# Finding the pressure at which MgCdSn2O4 (Pm) reaches the wanted lattice parameter a

At which pressure does the lattice parameter a of MgCdSn2O4 (Pm) come to 4.8584 Å, within 0.0070 Å? We answer this with MACE-MPA-0+D3(BJ) calculations in MACE. Runs are possible only at 0, 4, 8 and 12 GPa.

The first result, at 0 GPa, is 4.9744 Å. So far the result is too high, and pressure usually shortens the lattice parameters. The search therefore moves to 4 GPa, giving 4.8987 Å. A straight line through the last two runs reaches the target at about 6.1 GPa. The nearest available setting, 8 GPa, gives 4.8542 Å. The target, 4.8584 Å, is met within tolerance. Search complete.

The runs described above are collected below in the order they were carried out.

| pressure (GPa) | a (Å) |
|---|---|
| 0 | 4.9744 |
| 4 | 4.8987 |
| 8 | 4.8542 |